Runs with PET-OMAD-S in UPET determine at which pressure the volume per atom of Ca2TiSnO6 (Pmm2) equals 11.9 Å³, within 0.1 Å³. The search is limited to the settings 0, 4, 8 and 16 GPa.

At 0 GPa, the first calculation yields 12.5 Å³. Because pressure lowers the volume per atom, a result that is too high points to 4 GPa as the next setting. That run gives 12.1 Å³. The last step moved in the right direction but not far enough, so the next run goes further, to 8 GPa. It gives 11.8 Å³. The result matches the target of 11.9 Å³ within the tolerance, and the search stops after three runs. Interpolating between the runs puts exactly 11.9 Å³ at about 6.67 GPa.

The following table collects every run from this report in the order of execution.

| pressure (GPa) | volume per atom (Å³) |
|---|---|
| 0 | 12.5 |
| 4 | 12.1 |
| 8 | 11.8 |